Target: a density of 4.17 g/cm³ for TiO2 (P4_2/mnm), within 0.02 g/cm³, to be reached by adjusting the biaxial strain in the (110) plane. Runs use PBEsol in ABINIT. We can run at -3, -1.5, 0, +1.5 and +3 %, nothing in between.

Run one is at -3 % and gives 4.49 g/cm³. Current result too high, and stretching a crystal usually lowers its density, so the search moves to 0 %. Result: 4.27 g/cm³. A straight line through the last two runs reaches the target at about +1.4 %. The nearest available setting is +1.5 %, which gives 4.17 g/cm³. The search ends with this run, as the result lies within the tolerance.